## ZnSe (wurtzite): adjusting the share of Zn replaced by Mg to reach a set density

Suppose we need ZnSe (wurtzite) with a density of 3.19 g/cm³, within 0.10 g/cm³. Which share of Zn replaced by Mg achieves this? Calculations with PBE in GPAW will tell. Calculations are available only at the following settings: 0, 25, 50, 75 and 100 %.

To start, we try 0 %, which gives 5.09 g/cm³. Here the first result is too high, and it came from an extreme setting. That leaves settings on one side only. Taking 25 % next, we obtain 4.57 g/cm³. Fitting a straight line to the last two results puts the target at roughly 91 %. Running at 100 %, the nearest setting, gives 3.19 g/cm³. Since this result is within the tolerance of the target, no further run is needed.